# Matching a wanted defect formation energy across point defects in crystals that contain silicon

Which of 10 point defects in crystals that contain silicon has a defect formation energy of 3.414 eV, within 0.060 eV? The defect formation energy is calculated with PBEsol in VASP, one candidate at a time.

From earlier calculations, the candidates have the following outward shifts of the neighbours:

| candidate | crystal structure | defect | mean outward shift of neighbours (Å) |
|---|---|---|---|
| Si7Sn | Amm2 | Si-on-Sn antisite, cell of 32 atoms | -0.2 |
| Cd4SiGeO8 | P2/m | O vacancy (next to 1 Si), cell of 27 atoms | 0.2 |
| W3MoSi8 | Cmmm | W vacancy (site 1 of 2), cell of 23 atoms | 0.0 |
| CoNi3Si8 | I4/mmm | Si-on-Ni antisite (site 1 of 2), cell of 24 atoms | 0.1 |
| SrAlSi | P-6m2 | Sr vacancy, cell of 23 atoms | -0.1 |
| ZrPtSi2 | Pmn2_1 | Pt-on-Zr antisite, cell of 32 atoms | 0.0 |
| TiIrSi | Pnma | Si-on-Ti antisite, cell of 24 atoms | 0.0 |
| WSiGe | Cmmm | W vacancy (next to 4 Ge and 6 Si), cell of 35 atoms | -0.1 |
| SiC3 | P-4m2 | Si-on-C antisite (next to 2 C and 2 Si), +1% biaxial strain in the (001) plane, cell of 32 atoms | 0.2 |
| MnSi | P2_13 | Si vacancy, cell of 31 atoms | 0.0 |

Guide for the search: in earlier results for point defects in crystals that contain silicon, a larger outward shift of the neighbours mostly came with a higher defect formation energy.

The calculation for the Si vacancy in MnSi, the first candidate, gives 2.353 eV. Too low, so we move to a larger outward shift of the neighbours. For the O vacancy in Cd4SiGeO8, with 0.2 Å, the result is 3.836 eV. Joining the last two results by a straight line gives an outward shift of the neighbours of about 0.1 Å. Among those left, the Si-on-Ni antisite in CoNi3Si8, at 0.1 Å, is nearest. Its result is 3.415 eV. This is the crystal sought. It was found after three runs.